To find which of 9 films with (110) faces reached an electron affinity of 4.3 eV, within 0.1 eV, candidates were calculated singly with PBEsol in the unnamed code.

The band gap of the candidates had been calculated before, and the values appear in the table below.

| candidate | crystal structure | film | band gap (eV) |
|---|---|---|---|
| GaP(110) | zinc blende | 5.8 Å | 0.3 |
| AlGaInAs3(110) | C222_1 | 16.5 Å | 0.4 |
| GaAlN2(110) | P4/mmm | 12.4 Å | 0.9 |
| Ga2InN3(110) | – | 10 Å, In at the surface | 0.2 |
| Pb5Te4Se(110) | I4/mmm | 6.4 Å | 0.9 |
| MgF2(110) | rutile | 16.4 Å | 5.9 |
| HgTe(110) | zinc blende | 7.0 Å | 0.7 |
| AgCl(110) | rock salt | 3.9 Å | 1.7 |
| CdPb4Te5(110) | I4/m | 21.2 Å | 0.4 |

Among films with (110) faces, a larger band gap had mostly gone together with a smaller electron affinity in earlier results. The search made use of this.

1. Ga2InN3(110) was calculated first. Its electron affinity came to 4.6 eV.
2. With the result too high, the next pick was GaAlN2(110), whose band gap was larger at 0.9 eV. It gave 3.5 eV.
3. The value was too low, pointing to a smaller band gap. The next candidate, AlGaInAs3(110) with 0.4 eV, gave 4.4 eV.

That was close enough to 4.3 eV, so this crystal was the one the search had been looking for. It took three runs.